This section describes how I searched for the strain along [010] under uniaxial stress at which the density of Si3GeO8 (C2) equals 2.74 g/cm³ within 0.01 g/cm³, with calculations at the PBEsol level in VASP 6.6.1. Only -2.4, -1.2, 0, +1.2 and +2.4 % can be used as settings.

Starting at 0 %, I obtain 2.67 g/cm³. I found the value to be too low. As stretching a crystal usually lowers its density, the next setting to try was −2.4 %, and it gave 2.73 g/cm³. That is close enough to the target of 2.74 g/cm³, and no further runs were needed.